Here 12 crystals that contain scandium are screened for a bulk modulus of 113 GPa, with a tolerance of 4 GPa, by calculating one candidate after the other with MACE-MPA-0 in MACE.

Here are the values of volume per atom for the candidates, all from earlier calculations:

```
candidate     structure  volume per atom (Å³)
ScAlIn2O6            R3                  11.7
Sc2GaInS6            R3                  20.9
Sc5HfFeSb2         Amm2                  21.7
ScAl2       cubic Laves                  18.3
YScTa2O8             C2                  12.0
ScAl3Cu2O8         R-3m                  10.3
ScGa3In2N6         P31m                  13.6
ScSbO4         I4_1/amd                  13.4
ScIn3Fe2S8         R-3m                  21.5
YScBi2O6             R3                  15.2
MgScAu6           P-3m1                  18.2
ScSiO              R-3m                  14.9
```

The choice of candidates is guided by earlier results for crystals that contain scandium, in which a larger volume per atom has mostly gone together with a lower bulk modulus.

Sc2GaInS6 was calculated first and gives a bulk modulus of 80 GPa.

As the result lies below the target, the search continues with MgScAu6, where the volume per atom is smaller at 18.2 Å³, and obtains 109 GPa.

This crystal fits the requirement, so no further candidates need to be checked.